The task is to find the thickness of a film with (100) faces at which YSc2Al2N5 (C2/m) has a mean nearest-neighbour distance of 2.0214 Å, to within 0.0070 Å. The mean nearest-neighbour distance is calculated with PET-MAD-S 1.6+D3(BJ) in UPET 0.3.1. Only the settings 4.6, 9.2, 13.8 and 18.4 Å are available for the runs, so the answer has to be one of these.

A first run is made at 18.4 Å, and it gives 2.0401 Å. Next comes 9.2 Å, which gives 1.9759 Å. It is chosen because the first run, made at the extreme setting, gave a value that was too high, so only settings on the opposite side are left to try. With the target somewhere between the results at 9.2 Å and 18.4 Å, the next setting is 13.8 Å, lying between them. This gives 2.0200 Å. This is within the tolerance of the target, so the search ends here.